Progress on screening crystals that contain carbon by transverse speed of sound

Among 9 crystals that contain carbon, we are looking for a transverse speed of sound of 3.857 km/s, within 0.070 km/s, calculating one candidate after another with MACE-MPA-0 in MACE. From previous calculations we know the volume per atom for every candidate. Here they are:

```
candidate  structure  volume per atom (Å³)
Ge2Sn5C3         R3m                  21.2
Hf3Ti2C5        Immm                  11.7
Sb2CS       P6_3/mmc                  19.1
SiSn5C6         P31m                  15.3
HfTaC2          P2/m                  11.8
Zr2CO           R-3m                  12.7
TiCrAlC        P-6m2                  12.5
TiMoCN            Pm                   9.9
NbMoC         P4/nmm                  13.2
```

Previous calculations on crystals that contain carbon show a pattern: where the volume per atom is larger, the transverse speed of sound is mostly lower. This steers our choice. First up is TiMoCN, with a transverse speed of sound of 4.120 km/s. The result is above the target, so the next pick has a larger volume per atom. That is HfTaC2, with 11.8 Å³, and it gives 4.133 km/s. Contrary to the rule of thumb, HfTaC2 took us further from the target. Clearly the volume per atom doesn't decide everything, and the search goes on. To bring the value down to the target, we chose a crystal with a larger volume per atom, namely Zr2CO at 12.7 Å³. The result is 3.839 km/s. This meets the target: Zr2CO comes out at 3.839 km/s, after three runs.